The electron affinity of GaS (P6_3/mmc) depends on the number of layers. Runs with HSE06@PBE in GPAW 26.7.0 are used to find where it comes to 3.48 eV, within 0.01 eV. The crystal structures had been relaxed with PBE+D3(BJ) before these calculations. Runs can only be done at 1, 2, 3 and 4 layers. Nothing in between is available.

A first run at 3 layers gives a value of 3.70 eV. This is too high, and a single run does not show which way to go. A second run at 2 layers gives 3.63 eV.

Right direction, but too short a step. The run at 1 layer, further on, yields 3.48 eV. That is close enough to the target of 3.48 eV, so the search stops here after three runs.